The question here is at which biaxial strain in the (001) plane the strain normal to the plane of Ca2GeO4 (I4/mmm) reaches 1.1 %, within 0.1 %. Calculations with PET-OMat-S in UPET are used to answer it. Only the settings -1.5, -0.75, +0.75 and +1.5 % can be used for the calculations.

The search begins at +1.5 %. The result is −1.0 %. So far the result is too low. It is known that a crystal that is stretched in a plane usually gets thinner across it, and this points to +0.75 % as the next setting. That run gives −0.5 %.

From the last two runs, a linear estimate places the target near −1.65 %. The run at −1.5 %, the nearest available setting, gives 1.1 %. The value falls within the tolerance of the target, which completes the search in three runs.